Which of 16 crystals that contain cadmium has a formation energy of -1.11 eV/atom within 0.07 eV/atom is determined by PBE calculations in VASP, one candidate at a time.

Each candidate's mean atomic mass is already available, as listed below.

| candidate | structure | mean atomic mass (u) |
|---|---|---|
| CdHg5S6 | Pm | 109.0 |
| Cr2CdSe4 | spinel | 76.0 |
| ZnCd2SnO4 | Pmm2 | 59.1 |
| CdPb3S4 | R-3m | 107.8 |
| Mg5Cd | C2/m | 39.0 |
| CsK3Cd2Hg2Sb4 | P2/m | 113.6 |
| Zn4Cd4TeSeS6 | Fmm2 | 69.4 |
| ZnCdSeS | Pmm2 | 72.2 |
| Cd5Sn | R32 | 113.5 |
| Cs2CdCl4 | I4/mmm | 74.3 |
| Mg2ZnCdSe4 | P-42m | 67.8 |
| Cd2SeS | F-43m | 84.0 |
| Li4ZnCdCl8 | F-43m | 34.9 |
| Cd2SnF6 | Cmmm | 50.8 |
| ZnCdTeSe | I2_12_12_1 | 96.1 |
| CdCoO2 | Pmmm | 50.8 |

The choice is guided by earlier results for crystals that contain cadmium: where the mean atomic mass is higher, the formation energy is mostly higher as well.

First, ZnCdTeSe is calculated: -0.54 eV/atom. This is too high, so a crystal with a lower mean atomic mass is next: ZnCdSeS, at 72.2 u. It gives -0.67 eV/atom. The value is above the target. A candidate with a lower mean atomic mass, Cd2SnF6 at 50.8 u, gives -2.19 eV/atom. A straight line through the last two results puts the target at a mean atomic mass of about 66.0 u. Of those left, Mg2ZnCdSe4 comes nearest (67.8 u) and gives -0.95 eV/atom. Too high, so we move to a lower mean atomic mass: ZnCd2SnO4, with 59.1 u, gives -1.13 eV/atom. The result is within tolerance, and the search ends with this crystal after five runs.